This search targets an effective electron mass of 0.313 mₑ (within 0.020 mₑ) among 12 crystals that contain phosphorus. I calculate candidates one by one with r2SCAN in VASP.

I start from the minimum direct gap values of the candidates, known from earlier calculations and collected in the following table.

| candidate | minimum direct gap (eV) |
|---|---|
| HfPN3 (Amm2) | 1.220 |
| Li5PS4Cl2 (Amm2) | 3.254 |
| GaIn5P6 (P3m1) | 0.834 |
| Ga4As3P (P-43m) | 1.249 |
| K4ZnP2 (C222_1) | 1.595 |
| AlGa4As4P (Imm2) | 1.426 |
| AlGa4P4N (R3m) | 0.613 |
| Al2Ga3P5 (R3m) | 2.249 |
| Al3BAs2P2 (Pm) | 0.976 |
| Al2InBiP2 (Cm) | 0.925 |
| Ge2PN3 (P2_1) | 1.762 |
| CdP2 (I4_122) | 1.784 |

In earlier results for crystals that contain phosphorus, candidates with a larger minimum direct gap mostly showed a larger effective electron mass. I choose the next candidate accordingly. For the first candidate, AlGa4As4P, the calculation gives 0.086 mₑ. Too low. A crystal with a larger minimum direct gap comes next, namely CdP2 at 1.784 eV, which gives 0.311 mₑ. This crystal is the one sought, as its value is close enough to 0.313 mₑ to meet the tolerance.